Using PBE+U in VASP 6.6.1, we go through 13 crystals of space group Ima2 that contain fluorine one by one, looking for a lattice parameter b of 6.84 Å within 0.07 Å. We already have the mean atomic mass for all candidates, as listed below.

| candidate | mean atomic mass (u) |
|---|---|
| MgCoAg2F7 | 39.3 |
| Na2MnTlF7 | 39.8 |
| Na2InCoF7 | 32.1 |
| Li2ZnNiF7 | 24.6 |
| Li2MgFeF7 | 20.6 |
| Li2CdCoF7 | 28.9 |
| Na2ZnCoF7 | 27.6 |
| Na2LiCrF7 | 21.6 |
| Na2MnInF7 | 31.7 |
| VZnTl2F7 | 59.8 |
| Na2CaNiF7 | 25.2 |
| ZnCrTl2F7 | 59.9 |
| K2InNiF7 | 35.0 |

For crystals of space group Ima2 that contain fluorine, earlier calculations suggest that the mean atomic mass and the lattice parameter b tend to rise together: a higher mean atomic mass mostly means a larger lattice parameter b. That guides which candidate to try. Our first calculation is for Na2CaNiF7 and gives 7.59 Å. Being too high, this points towards a lower mean atomic mass. The candidate Li2MgFeF7, with a mean atomic mass of 20.6 u, gives 6.82 Å. That meets the target: Li2MgFeF7 gives 6.82 Å, close enough to 6.84 Å. This took two runs.